From 13 crystals of space group P6/mmm, a crystal with a maximum zone-centre phonon frequency without LO shift of 1006 cm⁻¹, within 30 cm⁻¹, was sought. Each candidate was calculated individually with LDA in SIESTA.

The table below gives the volume per atom for each candidate, as obtained in previous calculations.

| candidate | volume per atom (Å³) |
|---|---|
| RbAu5 | 21.01 |
| WO3 | 14.81 |
| Li3As | 20.69 |
| AlB2 | 8.35 |
| Li3P | 19.06 |
| ScRe6Ge6 | 15.61 |
| NbGa2 | 15.39 |
| KAu5 | 20.54 |
| Li3N | 10.78 |
| SrAu5 | 20.46 |
| VAl2 | 14.06 |
| TaB2 | 8.84 |
| SrHfCu10 | 13.51 |

Earlier results for crystals of space group P6/mmm had shown a tendency for those with a larger volume per atom to have a lower maximum zone-centre phonon frequency without LO shift, and the search made use of this.

The first candidate was SrHfCu10, for which the maximum zone-centre phonon frequency without LO shift came out as 359 cm⁻¹.

The next candidate, AlB2, was chosen for its smaller volume per atom of 8.35 Å³, because the previous value was too low. It gave 1022 cm⁻¹.

This crystal met the requirement, and the search ended after two runs.